### Finding the biaxial strain in the (010) plane that gives ZnCu6Bi (Pmm2) a chosen density

For ZnCu6Bi (Pmm2), we search for the biaxial strain in the (010) plane that brings the density to 9.357 g/cm³, allowing a deviation of 0.008 g/cm³. All runs use SevenNet-l3i5 in SevenNet. Only the following settings are available for runs: -2, -1, 0, +1 and +2 %.

A first calculation at 0 % yields 9.373 g/cm³.

Because stretching a crystal usually lowers its density, a result that is too high points toward +2 %. Running at +2 %, we obtain 9.302 g/cm³.

The target lies between the results at 0 % and +2 %, so we try +1 %, which lies between them. It gives 9.335 g/cm³.

The available settings 0 % and +1 % are neighbours, and the target of 9.357 g/cm³ lies between their results, yet neither result is within the tolerance. The closest of the two is 0 %, with 9.373 g/cm³. A straight line between the two results reaches the target at about +0.4 %.

The table below lists every run described above, in the order in which it was carried out.

| strain (%) | density (g/cm³) |
|---|---|
| 0 | 9.373 |
| 2 | 9.302 |
| 1 | 9.335 |